### Screening crystals of four elements for a target maximum zone-centre phonon frequency without LO shift

Candidates: 17 crystals of four elements. Target maximum zone-centre phonon frequency without LO shift 274.4 cm⁻¹ ± 30.0 cm⁻¹. One calculation per candidate, PET-MAD-S 1.6, UPET 0.3.1.

Earlier calculations give the following bulk modulus for the candidates.

```
candidate            bulk modulus (GPa)
Y6ScGaN8 (P2/m)                     158
Al2GaIn2N5 (R3m)                    172
CaZrAg2Pb2 (P-62m)                   68
CdSnPbTe3 (P3m1)                     42
GeSnTeS (P4/mmm)                     52
SrHfBiSb (R3m)                       52
HfTiRu2O8 (P2/m)                    218
La2MgCdAg4 (P4/mmm)                  59
CuPb4Se4S4 (R3m)                     41
Y2ScInN4 (R3m)                      166
Cd4Hg2Te3Se3 (P3m1)                  42
Zr2Hf2PC3 (R-3m)                    190
Zr2SbAs3S12 (Pm)                     16
In2BSb2As (Pm)                       57
Mg5TeSe2S2 (I4mm)                    56
Zn4CdSe2S3 (R3m)                     65
LuAgSeS (I4_1md)                     76
```

Previous results for crystals of four elements: higher bulk modulus, mostly higher maximum zone-centre phonon frequency without LO shift. Used to order the candidates. First candidate: Y2ScInN4. Maximum zone-centre phonon frequency without LO shift: 613.5 cm⁻¹. Too high, so the search moves to a lower bulk modulus. CaZrAg2Pb2, with 68 GPa, gives 219.5 cm⁻¹. Estimate by straight line: bulk modulus ≈ 82 GPa. Next LuAgSeS (76 GPa): 265.1 cm⁻¹. This is the crystal sought. Search closed.